The lattice parameter a of Sc3GaO6 (R3) depends on the pressure. Runs with LDA in VASP are used to find where it comes to 5.155 Å, within 0.003 Å. Runs can only be done at 0, 4, 8 and 12 GPa. Nothing in between is available.

At 0 GPa, the first calculation yields 5.200 Å.

We know that pressure usually shortens the lattice parameters. With the value so far too high, the next setting to try is 8 GPa. It gives 5.153 Å. The target of 5.155 Å is met within the tolerance, and the search finishes after two runs.